Adjusting biaxial strain in the (0001) plane to reach a chosen strain normal to the plane in WMoSeS3 (P3m1)

Target: a strain normal to the plane of 0.394 % for WMoSeS3 (P3m1), within 0.070 %. To get there, the biaxial strain in the (0001) plane is changed and each run is calculated in UPET with PET-OMat-S+D3(BJ). We can set up runs at -1.6, -0.8, +0.8 and +1.6 % and at no other setting.

Run 1, at +0.8 %, yields -0.355 %. A crystal that is stretched in a plane usually gets thinner across it. With the value too low, that points to -1.6 % as the next setting. Result: 0.695 %. On a linear estimate the target lies at about -0.91 %. The closest setting that can be run is -0.8 %: 0.349 %. Target reached, and the search ends after three runs.